**Selecting among crystals that contain zinc by mean nearest-neighbour distance**

To find a crystal among 10 crystals that contain zinc with a mean nearest-neighbour distance of 2.1653 Å to within 0.0400 Å, sequential rev-vdW-DF2 calculations were carried out in VASP.

For all candidates, the mean atomic mass was available beforehand and is listed below.

| candidate | structure | mean atomic mass (u) |
|---|---|---|
| Zn2GePbO4 | P4mm | 59.3 |
| ZnI2 | CdI2 type | 106.4 |
| ZnGeO2 | Cm | 42.5 |
| ZnSiO3 | R3m | 28.3 |
| Mg3ZnI8 | P-3m1 | 96.1 |
| ZnCdBr4 | P2/m | 82.9 |
| ZnCd2F6 | Immm | 44.9 |
| Zn2Ge3Sn3O8 | P4mm | 52.0 |
| MgZnBr4 | P2/m | 68.2 |
| ZnSnTe2 | P-6m2 | 109.8 |

Earlier results for crystals that contain zinc showed that those with a higher mean atomic mass mostly had a larger mean nearest-neighbour distance. This trend guided the choice of candidates.

The first candidate was ZnGeO2, with a calculated mean nearest-neighbour distance of 1.9237 Å. To raise the result, we selected Zn2GePbO4, whose mean atomic mass of 59.3 u was higher, and obtained 2.0677 Å. A linear estimate from the last two results indicated a mean atomic mass of about 70.7 u. The nearest remaining candidate, MgZnBr4 (68.2 u), yielded 2.6487 Å. The interval from 59.3 u to 68.2 u in mean atomic mass was indicated by the results and the search rule as the location of the wanted crystal. No untried candidate lay within it, so the search was closed. The closest computed value was that of Zn2GePbO4, 2.0677 Å.